At what thickness of a film with (101) faces does the minimum direct gap of HfO2 (P4_2/nmc) reach 4.36 eV, within 0.01 eV? Calculations with PBEsol in VASP answer this. We may pick from 5.8, 8.8, 11.7 and 14.6 Å. No other setting can be run.

The first run, at 14.6 Å, gives 4.30 eV.
Because the first run sat at the end of the range and came out too low, only one side can be searched. 8.8 Å is tried next. It yields 4.36 eV.
Close enough. The target of 4.36 eV is reached, and the search ends after two runs.